The task: find the strain along [010] under uniaxial stress that gives ZrO2 (Pca2_1) a mean nearest-neighbour distance of 2.0959 Å, within 0.0020 Å. We use PBE in CP2K. The available runs use -3, -1.5, 0, +1.5 and +3 %, and nothing lies in between.

A first run at 0 % returns 2.0743 Å. The current result is too low. Since stretching a crystal usually moves its atoms apart, the next run moves to +1.5 %, which gives 2.0846 Å. The last two runs, joined by a straight line, point to about +3.1 %. At +3 %, the nearest available setting, we find 2.0958 Å. This meets the target of 2.0959 Å within the tolerance, after three runs in total.